The search concerns which of 13 crystals of space group P4/nmm has a maximum atomic spin moment of 1.8 μB to within 0.2 μB. Candidates are evaluated one by one using PBE+U in VASP.

Earlier calculations provide the volume per atom of every candidate, and these values are collected below.

```
candidate,volume per atom (Å³)
CsLaVO4,16.4
NaScMn2O4,13.3
Ni2AgSbO4,15.7
GdPt2Si2,17.6
EuCoNiBi2,22.5
EuCdAu2Ge,23.6
BaScCo2O5,12.2
EuPd2Bi2,26.0
Ni3SiO5,10.5
EuPd3P,18.8
GdRhSb2,23.5
CsRbCo2F8,16.4
LiEuPdSi2,19.4
```

The choice of candidates is guided by earlier results for crystals of space group P4/nmm, in which those with a larger volume per atom mostly show a larger maximum atomic spin moment. The search begins with LiEuPdSi2, for which a maximum atomic spin moment of 6.7 μB is calculated. Since this result is too high, a crystal with a smaller volume per atom is selected next: Ni3SiO5, with 10.5 Å³, which gives 1.8 μB. With this value, the target of 1.8 μB is reached, and this crystal was taken as the answer after two runs.